Which of these 11 sheets that contain hafnium has an ionisation energy of 5.92 eV, to within 0.02 eV? To find out, we calculate the ionisation energy for one candidate at a time, using HSE06@PBE in GPAW. The atomic positions and cell shapes come from an earlier relaxation with PBE+D3(BJ). The following table gives one value per candidate: its band gap, as found in earlier calculations.

```
candidate           form  band gap (eV)
Hf4Se3S5        3 layers           1.56
ZrHf3Se4S4  single layer           1.54
HfPtSe4         2 layers           0.98
HfS3            2 layers           2.02
HfSnSe4     single layer           1.32
Hf4PtSe2S8  single layer           1.61
HfSe2       single layer           1.31
Hf3Se5S         2 layers           1.27
Hf2Se3S         3 layers           1.28
Zr3HfSe8        3 layers           1.05
Hf4Se5S3    single layer           1.47
```

When we choose among the candidates, a pattern from earlier results helps. In sheets that contain hafnium, those with a larger band gap mostly also have a higher ionisation energy.

The first candidate is HfS3. Its ionisation energy comes out as 6.45 eV. The result is above the target. Moving to a smaller band gap leads to HfSnSe4, whose band gap is 1.32 eV. The calculation gives 6.22 eV. Since the value exceeds the target, the next candidate should have a smaller band gap. The calculation for HfPtSe4, whose band gap is 0.98 eV, gives 5.55 eV. A straight line through the last two results puts the target at a band gap of about 1.17 eV. Of the candidates left, Hf3Se5S comes nearest, with 1.27 eV, and it gives 5.99 eV. To bring the value down, a crystal with a smaller band gap is needed. Zr3HfSe8, with a band gap of 1.05 eV, gives 5.91 eV. We can stop here: this crystal meets the target of 5.92 eV.